For CuCSN (R3m), we look for the share of S replaced by Se that gives a band gap of 3.516 eV, to within 0.020 eV. Each run is an HSE06 calculation in the unnamed code. We can carry out runs at 0, 25, 50, 75 and 100 % and at no other settings.

The first run, at 100 %, gives 3.076 eV. Starting at an end of the range gave a value that was too low. That leaves a single direction to search in, and the next choice is 50 %. It yields 3.270 eV. The last step went the right way but not far enough, so we go on to 25 %. This gives 3.404 eV. By a straight-line estimate from the two latest runs, we need about 4 %. The closest setting is 0 %, which gives 3.526 eV. This meets the tolerance, and no further runs are needed.